Search among crystals that contain indium for a target band gap

The question addressed was which of 11 crystals that contain indium would have a band gap of 1.5 eV with a tolerance of 0.1 eV. Calculations with GLLB-SC in GPAW 26.7.0 were performed on one candidate at a time. Before these calculations, the structures were relaxed with r2SCAN. The following table gives the mean atomic mass of each candidate, which was known before the search began.

```
candidate   structure  mean atomic mass (u)
Al3InAs4         Amm2                 61.93
InP          wurtzite                 72.90
Al3InP4          Pmm2                 39.96
InTlS2         I4/mcm                 95.83
YAlInN3          Imm2                 45.45
Ga3InAs4        P-43m                 77.96
InAlN2         Pmn2_1                 42.45
K3InF6          Fm-3m                 34.61
Zn2GaIn3O8       R-3m                 48.07
In2AsP         Pmn2_1                 83.88
InCuO2           R-3m                 52.59
```

Earlier results for crystals that contain indium showed that those with a higher mean atomic mass mostly had a smaller band gap, and this guided the choice of candidates.

For Zn2GaIn3O8, the first candidate, the calculated band gap was 3.3 eV. As the value exceeded the target, the next candidate was Al3InAs4, whose mean atomic mass was higher at 61.93 u. The result was 2.1 eV. By a linear estimate from the two latest results, the target corresponds to a mean atomic mass of about 68.86 u. The closest remaining candidate, InP at 72.90 u, yielded 1.5 eV. This result identified the crystal that had been sought, after three runs.